For TaNbN (Cm), the share of Nb replaced by V is sought that brings the volume per atom to 12.67 Å³, within 0.07 Å³, using PBEsol calculations in VASP. Calculations are available only at 0, 33.3, 66.7 and 100 %.

A first calculation at 0 % returns 13.15 Å³. Starting from an end of the range gave a value that was too high. All remaining settings lie on one side, and 66.7 % is next. The result is 12.24 Å³. Drawing a straight line through the last two points puts the target near 35 %. At 33.3 %, the nearest available setting, the value is 12.69 Å³. That result meets the target of 12.67 Å³ within the tolerance. The search stops after three runs.